Among 12 crystals that contain titanium, we seek one with a density of states near the Fermi level of 0.09 states/eV per atom to within 0.02 states/eV per atom, calculating the density of states near the Fermi level with r2SCAN in VASP 6.6.1 for one candidate at a time. For each candidate, the mean nearest-neighbour distance is already available from earlier calculations and is reported below.

| candidate | structure | mean nearest-neighbour distance (Å) |
|---|---|---|
| TiPtRuW | P4mm | 2.577 |
| Ti3Co3Si2Ge | P-6 | 2.404 |
| Ti4AlSnC2 | P-6m2 | 2.321 |
| TiNbRu2 | P4/mmm | 2.672 |
| TiZn3 | Cu3Au type | 2.744 |
| TiC | P6_3mc | 2.044 |
| Ti2PtMoSi4 | Pm | 2.442 |
| HfTi2MoN4 | P4mm | 2.110 |
| Ti2V2PdSi3 | Pmmm | 2.555 |
| TiO | P-62m | 2.012 |
| TiNiGe2 | Pmn2_1 | 2.439 |
| TiTa2VSi4 | Pmm2 | 2.583 |

Previous results for crystals that contain titanium reveal a positive correlation: those with a larger mean nearest-neighbour distance mostly exhibit a higher density of states near the Fermi level. This informs the order of evaluation. The initial calculation, for TiTa2VSi4, returns a density of states near the Fermi level of 0.40 states/eV per atom. With the value too high, a smaller mean nearest-neighbour distance is sought, and Ti4AlSnC2 (2.321 Å) is selected. It returns 0.34 states/eV per atom. Since the result lies above the target, the next candidate should have a smaller mean nearest-neighbour distance. The choice is TiC (2.044 Å), giving 0.10 states/eV per atom. The result agrees with 0.09 states/eV per atom within the tolerance, so this crystal is the one sought.